I need the shear strain between [110] and [001] at which BP (zinc blende) has a minimum direct gap of 3.167 eV, with a tolerance of 0.030 eV. To find it I ran PBEsol calculations in VASP 6.6.1 at several settings. Runs are available only at 0, +1.5, +3 and +4.5 %.

The first run, at 0 %, gives 3.374 eV. The first run was at the end of the setting range, and its value was too high. With only one direction left, I moved to +1.5 %, which gave 3.177 eV. The result is within tolerance of the target, so no further runs are needed. Total: two runs.